Finding the number of layers that gives GaSe (P6_3/mmc) a wanted ionisation energy

Question: what number of layers gives GaSe (P6_3/mmc) an ionisation energy of 5.58 eV, within 0.03 eV? Runs at several settings with r2SCAN in GPAW answer it. The crystal structures were relaxed beforehand with PBE+D3(BJ), a different method from the one used for these values. Only the following settings can be run: 1, 2, 3 and 4 layers.

A first calculation at 4 layers gives 5.50 eV. First run: extreme setting, value too low. Only the settings on one side remain, so 2 layers comes next. Result: 5.77 eV. The target lies between the results at 2 layers and 4 layers, so the next run is at 3 layers, between them. It gives 5.59 eV. Since this lies within the tolerance, the setting is accepted and the search ends.

The runs made so far are gathered in the following table, in order.

```
layers  ionisation energy (eV)
4                         5.50
2                         5.77
3                         5.59
```